Searching crystals that contain tin for a target formation energy

Which of 12 crystals that contain tin has a formation energy of -0.41 eV/atom, within 0.04 eV/atom? We calculated the formation energy with rVV10 in the unnamed plane-wave code, one candidate at a time.

The table gives the mean atomic mass, known beforehand for all candidates.

| candidate | structure | mean atomic mass (u) |
|---|---|---|
| Sn2TeSeS2 | P3m1 | 84.7 |
| ScGeSnSbTe5 | P3m1 | 110.7 |
| SnBiSbTe4 | C2/m | 137.1 |
| SiGeSn2O8 | Immm | 38.8 |
| PtSn2Se3S3 | Cm | 85.1 |
| ZnGeSn2O4 | P4/nmm | 54.9 |
| TiSnSe4 | Pmn2_1 | 80.4 |
| MgCd3Sn2S6 | P4mm | 65.9 |
| TiSnPb2S6 | Pm | 77.3 |
| Nb2Sn2TeSeS6 | P3m1 | 68.5 |
| Ge4Sn4Te9S3 | P1 | 100.5 |
| Ge4SnTe4S | R3m | 95.2 |

The choice of candidates followed a trend from earlier results for crystals that contain tin. In these, the mean atomic mass and the formation energy mostly rise together.

The first candidate is SnBiSbTe4. Its formation energy is -0.21 eV/atom.

The result exceeds the target. ScGeSnSbTe5, with its lower mean atomic mass of 110.7 u, gives -0.44 eV/atom.

The result lies within the tolerance. This crystal is the one sought for a target of -0.41 eV/atom, found after two runs.